### A Debye temperature to order: picking from crystals of three elements

One by one, 11 crystals of three elements can be calculated with WC in SIESTA. The question is which of them has a Debye temperature of 328.59 K, within 10.00 K. Each candidate's volume per atom has been calculated before. The values are as follows.

```
candidate	structure	volume per atom (Å³)
Sn3Te2S	P-3m1	28.98
LiPSe2	P4/mmm	18.20
ZnSnSb2	I-42d	31.91
HgCdSe2	P-4m2	29.27
PtTeS	F-43m	24.58
ZrHfN2	P4/mmm	11.68
VFeSb	half-Heusler	15.88
Na4HgAs2	R-3m	27.87
CuPtSn2	P-3m1	19.57
NbFeSb	half-Heusler	17.29
HgPb2Te3	P-3m1	31.51
```

The search is guided by earlier results for crystals of three elements, in which a larger volume per atom usually came with a lower Debye temperature. Calculated first, Na4HgAs2 yields a Debye temperature of 189.56 K. The value falls short, which calls for a smaller volume per atom. Next comes CuPtSn2, with 19.57 Å³, and it yields 227.04 K. The result lies below the target. We move to a crystal with a smaller volume per atom, VFeSb (15.88 Å³), and get 333.25 K. That matches the target of 328.59 K within the tolerance, so the search ends with this crystal.